### Finding the share of Al replaced by Sc that gives AlN (wurtzite) a chosen volume per atom

Using CP2K 2026.2 with LDA, we search for the share of Al replaced by Sc giving AlN (wurtzite) a volume per atom of 10.61 Å³, within 0.10 Å³. The available settings are 0, 16.7, 83.3 and 100 %, and runs are limited to these.

First, at 83.3 %: 12.32 Å³. Too high so far. To find the right direction, a second run at 0 % is made, giving 10.15 Å³. Next, a linear estimate: about 18 %. The nearest available setting is 16.7 %, and it gives 10.68 Å³. That is close enough to the target of 10.61 Å³, and the search stops here.

Below is every run from this study, in chronological order.

```
share replaced (%),volume per atom (Å³)
83.3,12.32
0,10.15
16.7,10.68
```